This report covers a search for the biaxial strain in the (0001) plane that gives VMoN2 (P-6m2) a density of 8.081 g/cm³ within 0.020 g/cm³, based on PBEsol calculations in the unnamed plane-wave code. No settings other than -1, 0, +1 and +2 % can be run.

At +1 %, the first calculation yields 7.850 g/cm³. Status: the value is too low. It is known that stretching a crystal usually lowers its density. Setting 0 % lies on the side this indicates, and its result is 7.968 g/cm³. By a linear estimate the target lies at about -1.0 %. The nearest setting, -1 %, is run next and gives 8.088 g/cm³. -1 % gives 8.088 g/cm³, which is within tolerance. The search is complete after three runs.